Finding the pressure that gives TiN (rock salt) a wanted volume per atom

Question: what pressure gives TiN (rock salt) a volume per atom of 9.199 Å³, within 0.009 Å³? Runs at several settings with PBEsol in the unnamed code answer it. The available settings are 0, 1.5, 3, 4.5 and 6 GPa. Runs at other values are not possible.

Run 1 is at 6 GPa. It gives 9.111 Å³. The value so far is too low. Since pressure lowers the volume per atom, the next setting should lie on the side that corrects this, so the next run uses 4.5 GPa. It gives 9.153 Å³. A straight line through the last two runs reaches the target at about 2.9 GPa. The nearest available setting is 3 GPa, which gives 9.197 Å³. This is within the tolerance, so the search stops here.